**MgSiO3 (R-3): setting volume per atom by strain along [0001] under uniaxial stress**

Goal: find the strain along [0001] under uniaxial stress at which the volume per atom of MgSiO3 (R-3) reaches 9.22 Å³, within 0.01 Å³. Calculations with PET-OMat-S in UPET. The available settings are -2, -1, 0, +1 and +2 %, and no others can be run.

First run at -2 % gives 8.94 Å³.

Current result: too low. Because stretching a crystal usually gives it more volume, 0 % is the setting to try next. The run gives 9.07 Å³.

Straight-line estimate: +2.3 %. Next run at +2 %, the nearest available, returns 9.21 Å³.

The target is met within tolerance after three runs. No further runs.